## Setting biaxial strain in the (100) plane to reach a given strain normal to the plane in GaAlN2 (Cm)

The biaxial strain in the (100) plane giving GaAlN2 (Cm) a strain normal to the plane of 1.21 % (within 0.20 %) is sought. Each run uses PBEsol in VASP. Runs are available only at -2, -1, +1 and +2 %.

Start at +1 %. Result: -0.74 %. Because a crystal that is stretched in a plane usually gets thinner across it, a value that is too low calls for a step toward -1 %. Run at -1 %: 0.75 %. Estimate by straight line: -1.6 %. Next run at -2 %: 1.53 %. Between -2 % and -1 %, which are neighbours among the available settings, the result passes 1.21 %, but neither run is within tolerance. Best available: -2 %, 1.53 %. Estimated crossing by linear interpolation: about -1.6 %.